Determination of the biaxial strain in the (001) plane at which MgHg3SeS3 (Pm) attains a prescribed mean nearest-neighbour distance

For MgHg3SeS3 (Pm), the biaxial strain in the (001) plane is sought at which the mean nearest-neighbour distance amounts to 2.5501 Å, with a tolerance of 0.0010 Å. Calculations with PBE in VASP serve to find it. The settings open to calculation are restricted to -2, -1, 0, +1 and +2 %.

The search is begun at 0 %, where 2.5568 Å is obtained. The value obtained so far is too high. Since stretching a crystal usually moves its atoms apart, the next run is made at -2 %, which gives 2.5421 Å.

A linear estimate from the last two runs places the target at about -0.9 %. The run is therefore made at -1 %, the nearest available setting, and yields 2.5494 Å. The tolerance is thereby met, and no further runs are needed.